Among crystals that contain gallium, a crystal with the wanted effective hole mass

Which of these 11 crystals that contain gallium has an effective hole mass of 3.22 mₑ, to within 0.10 mₑ? We work through them one at a time with r2SCAN in the unnamed plane-wave code.

The following table collects the band gap of the candidates from earlier calculations.

| candidate | band gap (eV) |
|---|---|
| AlGaSbP (P3m1) | 0.69 |
| LuSc3Al2Ga2O12 (R3) | 5.34 |
| LuGa3O6 (R3) | 3.60 |
| GaIn5As3P3 (P31m) | 0.52 |
| Ga3CuP2S2 (P-4m2) | 1.07 |
| AlGa2InSb4 (Pmm2) | 0.54 |
| Al2Ga4As3P3 (P3m1) | 1.44 |
| Al3Ga2In3As2P6 (P1) | 1.49 |
| Ga2AgAsSe2 (I-4m2) | 0.35 |
| Al3Ga2InSb6 (Pm) | 0.87 |
| AlGa3InAs5 (R3m) | 0.53 |

Earlier results tell us that for crystals that contain gallium, the effective hole mass is mostly larger when the band gap is larger. That guides the choice here. Our first calculation is for Ga2AgAsSe2: 0.14 mₑ. Too low. The next candidate is LuSc3Al2Ga2O12, with a larger band gap of 5.34 eV, and it gives 3.20 mₑ. The result lies within the tolerance, so this crystal is the one we wanted.